The target is a minimum direct gap of 5.43 eV for CsNaF2 (R-3m), with a tolerance of 0.01 eV. The setting varied is the biaxial strain in the (0001) plane. Each run uses PBE in Quantum ESPRESSO. The set of possible settings was limited to 0, +0.5, +1 and +1.5 %.

At 0 %, the calculation yields 5.49 eV. Since the first setting lies at one end of the range, a result that is too high leaves only one side open. The search moves to +0.5 %. This run gives 5.46 eV. By a linear estimate, the target lies at roughly +1.00 %. The run is made at +1 %, the nearest available setting. It returns 5.43 eV. This value meets the target of 5.43 eV within the tolerance. The search is complete.

For reference, every run from this screening is given below. The rows follow the order of execution.

```
strain (%),minimum direct gap (eV)
0,5.49
0.5,5.46
1,5.43
```